# A search among films that contain germanium for a given ionisation energy

The goal is an ionisation energy of 4.8 eV, within 0.1 eV, among 12 films that contain germanium. The candidates are calculated one by one with PBEsol in GPAW. From previous calculations we already know the mean nearest-neighbour distance of each candidate. These values are listed here.

| candidate | crystal structure | film | mean nearest-neighbour distance (Å) |
|---|---|---|---|
| Si5Ge3C2(100) | Imm2 | 3.5 Å | 2.019 |
| Ge2TeS(010) | Cm | 9.9 Å | 2.509 |
| GeSn2C(11-20) | R3m | 7.8 Å | 2.276 |
| GeO2(001) | P4_12_12 | 7.2 Å | 1.733 |
| GeTe(11-20) | R3m | 8.3 Å | 2.770 |
| Si2Ge5C(11-20) | P3m1 | 9.4 Å | 2.232 |
| GePbSeS(100) | Pmn2_1 | 6.1 Å | 2.540 |
| Al4GeO8(001) | C2/m | 22.7 Å | 1.801 |
| NaGeNO(100) | Pca2_1 | 8.4 Å | 1.888 |
| GeSnPbC(11-20) | R3m | 8.1 Å | 2.295 |
| Ge7C(11-20) | P3m1 | 9.5 Å | 2.270 |
| Mg2Ge(111) | – | 11 Å, Mg at the surface | 2.720 |

To pick candidates, we rely on what earlier results for films that contain germanium show: those with a larger mean nearest-neighbour distance mostly have a lower ionisation energy.

Starting with Ge7C(11-20), the ionisation energy is 4.5 eV. Below target. A candidate with a smaller mean nearest-neighbour distance is taken: Si2Ge5C(11-20), mean nearest-neighbour distance = 2.232 Å, giving 4.7 eV. Since the result agrees with the target value, 4.8 eV, within the tolerance, this is the crystal we wanted.